We look for the pressure at which Zn4SiGeSn2O12 (R3) has a band gap of 3.547 eV. A deviation of up to 0.030 eV is accepted. Each run is an HSE06@PBE calculation with GPAW. We did not relax the structures again here. They had already been relaxed with PBE. Runs can be done at 0, 2.5, 5 and 10 GPa and nowhere else. Any answer has to come from one of these settings.

Run 1 is at 0 GPa and gives 3.262 eV.

The opening run used one end of the settings. Its value is below what we want. Only the settings on one side can help now. With 5 GPa, the result is 3.538 eV.

That is close enough to 3.547 eV. We stop after two runs.